Finding a wanted ionisation energy among films that contain nitrogen

Which of 11 films that contain nitrogen has an ionisation energy of 3.11 eV, within 0.10 eV? Each candidate is calculated in turn. The calculations use SCAN in VASP. The structures used here come from an earlier relaxation with PBEsol.

The band gap of every candidate is known from earlier calculations. It is listed below.

```
candidate            crystal structure                     film  band gap (eV)
ScAlN2(110)                     P4/mmm                    6.4 Å            1.7
BN(10-10)                            –    9 Å, B at the surface            4.2
SrSiN2(010)                     P2_1/c                   10.9 Å            2.5
AlGaIn2N4(11-20)                   R3m                    6.7 Å            1.1
ScAlGaN3(110)                     I4mm                    8.6 Å            1.9
Li3Mg4AgN4(101)                      –  12 Å, Ag at the surface            0.3
Sc3Al2N5(001)                     Immm                   15.2 Å            1.0
GaAlN2(11-20)                     P3m1                    9.4 Å            2.7
YN(001)                              –   15 Å, Y at the surface            0.5
Ga5In3Sb2N10(11-20)                  –   8 Å, Sb at the surface            1.6
MgGeN2(11-20)                     P3m1                   11.2 Å            0.9
```

Among films that contain nitrogen, a larger band gap mostly goes with a higher ionisation energy. Earlier results show this. The choice of candidate follows from it.

The first candidate is ScAlN2(110). Its ionisation energy comes out at 3.74 eV.

That is too high. The next candidate has a smaller band gap. It is AlGaIn2N4(11-20), with a band gap of 1.1 eV. It gives 5.56 eV.

For AlGaIn2N4(11-20), the value went the wrong way. The rule of thumb failed here. The band gap alone does not decide. The search continues. To bring the result down, the next candidate is Li3Mg4AgN4(101), whose band gap of 0.3 eV is smaller. It gives 3.18 eV.

This crystal is the one sought. The search ends.